**Strain along [1-100] under uniaxial stress required for a target transverse strain in LaCo5 (P6/mmm)**

The question here is at which strain along [1-100] under uniaxial stress the transverse strain of LaCo5 (P6/mmm) reaches 0.239 %, within 0.040 %. Calculations with MACE-MPA-0 in MACE are used to answer it. Calculations can be run only at the following settings: -1, -0.5, +0.5 and +1 %.

At +1 %, the first calculation gives -0.434 %. The value so far is too low. Since a crystal that is stretched in one direction usually shrinks across it, the next run moves to -0.5 %, which gives 0.220 %. With this result inside the tolerance, the search for 0.239 % is complete after two runs.